Which of 16 point defects in crystals that contain sulfur has a change in volume per atom of -1.87 %, within 0.30 %? The change in volume per atom is calculated with PBE+D3(BJ) in VASP 6.6.1, one candidate at a time. For each candidate, the distance to the site's neighbours is known from earlier calculations:

| candidate | crystal structure | defect | mean distance to neighbours (Å) |
|---|---|---|---|
| GaIn3Se3S | P3m1 | 8.33% Sb, −1.5% biaxial strain in the (0001) plane | 2.5910 |
| ZrSnTe2S2 | P3m1 | Ta-doped, cell of 24 atoms | 2.4815 |
| Al4TeSe2S | P3m1 | Cl-doped, cell of 32 atoms | 2.6210 |
| Hf2TeSe2S | P3m1 | I-doped, cell of 24 atoms | 2.9430 |
| Nb2W2Se7S | Pm | Br-doped, cell of 24 atoms | 2.6599 |
| HfSnS4 | P-3m1 | N-doped, cell of 24 atoms | 2.0613 |
| SnSeS | P3m1 | N-doped, cell of 24 atoms | 2.2179 |
| TaInSe2S2 | Pm | Cd-doped, cell of 24 atoms | 2.6908 |
| Mo2Se3S | P3m1 | Re-doped, cell of 24 atoms | 2.5178 |
| WMo3S8 | P-6m2 | 4.17% Br | 2.6313 |
| GaIn3Se2S2 | P3m1 | 25% I | 3.0864 |
| VWTe2S2 | P-6m2 | Cr-doped, cell of 24 atoms | 2.6272 |
| AlAsSe2S2 | P-4 | Si-doped, cell of 24 atoms | 2.2213 |
| LiTi3S6 | P-3m1 | Pb-doped, cell of 30 atoms | 2.6745 |
| Mo4Se3S5 | Cm | 12.5% Sc | 2.5277 |
| NbSeS | P3m1 | 25% In | 2.6608 |

Within point defects in crystals that contain sulfur, earlier results link a larger distance to the site's neighbours to a larger change in volume per atom in most cases. Candidates are chosen with this in mind.

The search begins with GaIn3Se3S with 8.33% Sb, which gives -0.43 %. The result exceeds the target. Moving to a smaller distance to the site's neighbours, we take Ta-doped ZrSnTe2S2 (2.4815 Å), which gives -1.71 %. This crystal fits the requirement within the tolerance, which completes the search after two runs.